A target in-plane stress of -0.67 GPa for SrTiBePb2 (P4/nmm), within 0.10 GPa, is approached by varying the biaxial strain in the (001) plane, with each run computed using PET-OMat-S in UPET. The search was confined to the discrete settings -1.5, -0.75, +0.75 and +1.5 %.

The first run, at +0.75 %, gives 0.64 GPa.

The current value was too high. Given that more stretching needs more tensile stress, a run at -1.5 % was carried out, and -1.45 GPa was found.

Linear estimation based on the last two runs gives a setting of about -0.66 %. The run at -0.75 %, the closest available, results in -0.70 GPa.

The tolerance is therefore satisfied, and the search was completed after three runs.